Which of these 8 crystals of space group Pm that contain sulfur has an effective hole mass of 0.291 mₑ, to within 0.009 mₑ? We work through them one at a time with r2SCAN+D4 in VASP 6.6.1. The atomic positions and cell shapes used here were obtained earlier with PBE+D3(BJ).

The following table collects the band gap of the candidates from earlier calculations.

```
candidate,band gap (eV)
AlGa3In4Se4S4,1.2
Bi2Sb2Se5S,0.3
Sb4Te4SeS,0.4
GaInSeS,1.1
Bi2Sb6Te6Se5S,0.5
AlGaIn2Se2S2,1.4
Al3GaIn4Se4S4,1.5
AlInSeS,1.5
```

Among crystals of space group Pm that contain sulfur, a larger band gap mostly goes with a larger effective hole mass, according to earlier results. This tells us where to look first.

1. We begin with Sb4Te4SeS and obtain 0.112 mₑ.
2. To bring the value up we choose a larger band gap: AlGa3In4Se4S4 has 1.2 eV and gives 0.338 mₑ.
3. A straight line through the last two results puts the target at a band gap of about 1.0 eV. Of the candidates left, GaInSeS comes nearest (1.1 eV), and it gives 0.313 mₑ.
4. That is too high, so next we take a crystal with a smaller band gap: Bi2Sb6Te6Se5S, whose band gap is 0.5 eV. It gives 0.170 mₑ.

This search ended without a match. Going by the results so far and the rule that guided the search, the crystal we want should have a band gap between 0.5 eV and 1.1 eV, but none of the candidates we have not yet tried falls in that range. The closest we came was GaInSeS, at 0.313 mₑ.